The minimum direct gap of ThO2 (Pnma) depends on the strain along [010] under uniaxial stress. We seek the setting that gives 3.83 eV, within 0.02 eV, using calculations with rSCAN in VASP. The structures on which these results rest had been relaxed with r2SCAN beforehand. The admissible settings for a run are -2, -1, 0, +1 and +2 %. No other values can be treated.

The first run, at 0 %, gives 4.01 eV. This is too high. With a single run the direction is not yet known, so a second run is made at -1 %. It gives 3.93 eV. A linear estimate from the last two results places the target near -2.3 %. We therefore run at -2 %, the nearest setting available, and obtain 3.84 eV. The target of 3.83 eV is reached at -2 %, where the value is 3.84 eV. The search took three runs in total.